The pressure at which the Drude plasma energy of Lu (hcp) reaches 4.52 eV, within 0.04 eV, is determined from PBEsol calculations performed with the unnamed plane-wave code. The search was confined to the discrete settings 0, 2, 4 and 8 GPa.

An initial run at 0 GPa yields 4.41 eV. The value from the first run at an extreme setting was found to be too low, which left settings on one side only. 2 GPa was taken next and gave 4.59 eV. No setting meets the tolerance. The neighbouring settings 0 GPa and 2 GPa give results either side of the target of 4.52 eV, but neither lies close enough. The nearer is 2 GPa, with 4.59 eV, and a straight line between the two results reaches 4.52 eV at about 1.2 GPa.